This search finds the number of layers for which MoS2 (R3m) reaches a minimum direct gap of 1.68 eV, with a tolerance of 0.01 eV. Runs use LDA in VASP 6.6.1. Runs are possible only at 1, 2, 3 and 4 layers.

The search begins at 2 layers, with a result of 1.77 eV.

The result exceeds the target. A second run at 4 layers, to find the direction, gives 1.60 eV.

The target lies between the results at 2 layers and 4 layers. The next run, at 3 layers, gives 1.68 eV.

With this result inside the tolerance, the search ends. It took three runs.

The table gives every run from the preceding steps, ordered as they were performed.

| layers | minimum direct gap (eV) |
|---|---|
| 2 | 1.77 |
| 4 | 1.60 |
| 3 | 1.68 |